Target: a basal-plane Drude plasma energy of 5.919 eV for PtSn2 (fluorite), within 0.007 eV. Variable: strain along [111] under uniaxial stress. Method: PBEsol in the unnamed code. The settings at which a run can be performed are -3, -1.5, +1.5 and +3 %, and no intermediate values are available.

Run 1 is made at -3 %. Result: 5.971 eV. The first run used the outermost setting and gave a value that is too high. Only settings on one side remain, so the next run uses +1.5 %. It gives 5.866 eV. By a linear estimate through the last two points, the target lies at about -0.8 %. The next run uses -1.5 % and yields 5.916 eV. That lies within the tolerance, so no further run is needed. Total: three runs.